At which biaxial strain in its plane does the effective electron mass of ZrSeS (single layer) reach 0.42 mₑ, within 0.01 mₑ? Calculations with WC+SOC in FLEUR answer this. These calculations start from structures relaxed with a different method, PBEsol. Only the values -0.8, 0, +0.8 and +1.6 % can be sampled in the calculations.

The search begins at +1.6 %, which gives 0.46 mₑ. Run one used the outermost setting, and the value came out too high. The remaining settings are all on one side. The search moved to 0 %. This run gave 0.40 mₑ. The last two runs, joined by a straight line, point to about +0.53 %. At +0.8 %, the nearest available setting, the result is 0.43 mₑ. This is within the tolerance of the target. The search ends here.